### Which of the films with (11-20) faces has the wanted electron affinity

Aim: among 13 films with (11-20) faces, find one with an electron affinity of 4.792 eV, within 0.090 eV. Candidates are calculated one by one with PBE in GPAW. The table lists the band gap for each candidate, taken from earlier calculations.

| candidate | crystal structure | film | band gap (eV) |
|---|---|---|---|
| ZnS(11-20) | wurtzite | 3.8 Å | 3.10 |
| LiMgH3(11-20) | R3c | 7.4 Å | 2.98 |
| AlGa3SbAs3(11-20) | P3m1 | 10.3 Å | 0.96 |
| In2AsP(11-20) | P3m1 | 6.4 Å | 1.17 |
| Tl3ICl2(11-20) | P-6m2 | 4.6 Å | 2.82 |
| CdHgSeS(11-20) | – | 8 Å, Se at the surface | 1.05 |
| SiSn(11-20) | P3m1 | 8.5 Å, H-capped | 0.92 |
| SnPbSe2(11-20) | R-3m | 4.3 Å | 1.27 |
| InN(11-20) | wurtzite | 5.3 Å | 0.37 |
| Ge2SnTeSe2(11-20) | P3m1 | 4.2 Å | 1.02 |
| Al2GaSb2As(11-20) | P3m1 | 4.3 Å | 1.52 |
| Al2GaSbAs2(11-20) | P3m1 | 6.3 Å | 0.24 |
| In3SbP2(11-20) | P3m1 | 6.6 Å | 0.61 |

Earlier results for films with (11-20) faces show that those with a larger band gap mostly have a smaller electron affinity. This guides the choice here, though the rule is drawn from films with (11-20) faces only.

Starting with Tl3ICl2(11-20), the result is 2.585 eV. Below the target, so the search moves to a smaller band gap. InN(11-20), with 0.37 eV, gives 4.812 eV. This crystal is the one sought. The search is complete after two runs.